Search over share of Ti replaced by Co for a specified mean nearest-neighbour distance of Ti3InN (Pm-3m)

For Ti3InN (Pm-3m), the share of Ti replaced by Co is sought at which the mean nearest-neighbour distance equals 2.0715 Å to within 0.0100 Å. The mean nearest-neighbour distance is calculated with PBEsol using the unnamed plane-wave code. No settings other than 0, 16.7, 66.7, 83.3 and 100 % could be computed in this series.

The first run, at 66.7 %, gave 2.1170 Å. The value exceeds the target, and one run alone does not indicate the direction. A second run at 0 % gave 2.2467 Å. The last two results, joined by a straight line, indicate roughly 90 %. At 83.3 %, the closest setting, the result was 2.0781 Å. The target is thus met within the tolerance, and the search concludes.